### Matching a target density of states near the Fermi level within crystals that contain niobium

Among 12 crystals that contain niobium, I want one whose density of states near the Fermi level is 0.859 states/eV per atom, within 0.030 states/eV per atom. I run PBE in Quantum ESPRESSO 7.5, one candidate after another.

The table gives the known mean atomic mass of every candidate.

```
candidate    structure  mean atomic mass (u)
NbAlC2            R-3m                  36.0
NbSi2           I4/mmm                  49.7
Nb4AlCdC2        P-6m2                  66.9
SrNbAl2O6       P4/mmm                  33.0
Nb2CN           P4/nmm                  53.0
NbWSi4            C2/m                  64.8
TaNbSiC            R3m                  78.5
TaNb2WP4           R3m                  84.3
Ti2NbMoN4         P3m1                  42.6
Zr2TiNbSi4        Pmm2                  54.4
SrTiNbSnO6       F-43m                  44.3
Nb3Ge       Cu3Au type                  87.8
```

Earlier results for crystals that contain niobium show that those with a higher mean atomic mass mostly have a higher density of states near the Fermi level. I use this to choose candidates.

I begin with TaNbSiC and get a density of states near the Fermi level of 0.671 states/eV per atom. Below target. The next choice is Nb3Ge, with a higher mean atomic mass of 87.8 u, giving 0.928 states/eV per atom. Linear estimate: the target lies near a mean atomic mass of 85.3 u. The closest remaining candidate is TaNb2WP4 (84.3 u), which gives 0.857 states/eV per atom. That matches 0.859 states/eV per atom, so the search ends here.